The lattice parameter a across crystals of space group P3m1 and how to hit a target

This section looks for a crystal among 12 crystals of space group P3m1 whose lattice parameter a is 3.052 Å, give or take 0.040 Å. Candidates are calculated one by one with rev-vdW-DF2 in VASP. The mean atomic mass is already known for each candidate and is listed below.

| candidate | mean atomic mass (u) |
|---|---|
| BiSbS3 | 85.38 |
| GaInGe2Te5 | 107.53 |
| Ge2SnC | 69.00 |
| Si4GeC3 | 27.63 |
| WMo2S6 | 63.12 |
| SiSn7C8 | 59.70 |
| ZrVSe3S | 68.52 |
| WMo2Se6 | 94.40 |
| NbSn3Se3S5 | 70.52 |
| MoSnTe3Se | 112.74 |
| WMo2O6 | 52.41 |
| Re4Te7S | 139.17 |

For crystals of space group P3m1, a higher mean atomic mass has mostly gone along with a larger lattice parameter a in earlier results. That trend guides which candidate to try. The search opens with ZrVSe3S, and its lattice parameter a is 3.558 Å. The last result is too high, which points to a crystal with a lower mean atomic mass. For Si4GeC3, with 27.63 u, we get 3.046 Å. So this crystal is the one sought, found in two runs.